**Screening films with (11-20) faces that contain phosphorus by minimum direct gap**

Which of 14 films with (11-20) faces that contain phosphorus had a minimum direct gap of 1.38 eV, within 0.05 eV? We calculated one candidate after another with PBE in VASP. Earlier calculations had given the mean nearest-neighbour distance for every candidate, as listed below.

| candidate | crystal structure | film | mean nearest-neighbour distance (Å) |
|---|---|---|---|
| AlIn2AsP2(11-20) | P3m1 | 8.3 Å | 2.48 |
| La2ZnP2Te(11-20) | P-6m2 | 6.9 Å | 2.58 |
| AlBPN(11-20) | P3m1 | 4.8 Å | 1.69 |
| Al2Ga2BiSb2P(11-20) | – | 9 Å, P at the surface | 2.55 |
| Al2In3As4P(11-20) | R3m | 8.4 Å | 2.53 |
| In5SbAsP3(11-20) | R3m | 8.7 Å | 2.61 |
| In5As4P(11-20) | R3m | 6.5 Å | 2.64 |
| Al3Ga2As2P3(11-20) | R3m | 4.0 Å | 2.34 |
| AlInSbP(11-20) | P3m1 | 8.5 Å | 2.51 |
| Ga5As3P2(11-20) | R3m | 4.0 Å | 2.36 |
| Al3GaPN3(11-20) | P3m1 | 4.9 Å | 1.91 |
| Ga2In3As3P2(11-20) | R3m | 6.3 Å | 2.49 |
| Al3GaSb2P2(11-20) | R3m | 4.2 Å | 2.44 |
| GaInP2(11-20) | P3m1 | 4.0 Å | 2.36 |

The choice was guided by earlier results for films with (11-20) faces that contain phosphorus: a larger mean nearest-neighbour distance mostly went with a smaller minimum direct gap.

For the first candidate, La2ZnP2Te(11-20), the minimum direct gap came out as 0.86 eV. To bring the value up, we picked Al3Ga2As2P3(11-20), with a smaller mean nearest-neighbour distance of 2.34 Å, and obtained 2.06 eV. The linear estimate pointed to a mean nearest-neighbour distance of about 2.48 Å. Among the remaining candidates, AlIn2AsP2(11-20) was nearest with 2.48 Å, and it gave 1.40 eV. This was the crystal the search had been looking for, found after three runs.